The task is to pick, from 11 crystals of space group R-3m that contain boron, one with a volume per atom of 13.52 Å³, allowing 0.20 Å³ either way. The volume per atom of each candidate is calculated with PBE in VASP, one at a time.

To guide the search, we can use the mean atomic mass of each candidate, which is already known and given in the table.

| candidate | mean atomic mass (u) |
|---|---|
| NaB3 | 13.86 |
| HfB2 | 66.70 |
| Mg2PtB6 | 34.28 |
| B6C | 10.98 |
| MgB2 | 15.31 |
| Ti2CuB2 | 36.18 |
| Al3BN2 | 19.96 |
| ZrB | 51.02 |
| Ca2B | 30.32 |
| Mg2B3 | 16.21 |
| Si3B2C2 | 18.56 |

Our choice was guided by earlier results for crystals of space group R-3m that contain boron, which show that those with a higher mean atomic mass mostly also have a larger volume per atom.

We begin the search with ZrB and obtain a volume per atom of 13.90 Å³.

The result is above the target. Following the rule of thumb, we turn to a lower mean atomic mass and try Mg2PtB6 (34.28 u), which gives 13.65 Å³.

This crystal is therefore the one we set out to find, with 13.52 Å³ as the target, and no further candidates needed checking.